For Ga2PbO4 (Ama2), the question is which share of Ga replaced by Al brings the lattice parameter a to 8.5226 Å within 0.0050 Å. Calculations with PBEsol in VASP were used to find out. The calculations were limited to the settings 0, 25, 50, 75 and 100 %. Any answer therefore refers to one of these values rather than to a point in between.

The search began with a run at 100 %, giving 8.4664 Å.

The first run used the setting at one end of the available range, and the value it gave was too low. This meant that only the settings on one side of it were left to try, so the next run used 75 %, which gave 8.4921 Å.

A linear estimate based on the last two runs gives about 45 %. The nearest available setting is 50 %, and there the result is 8.5195 Å.

This lies close enough to the target of 8.5226 Å, and the search was therefore stopped after three runs.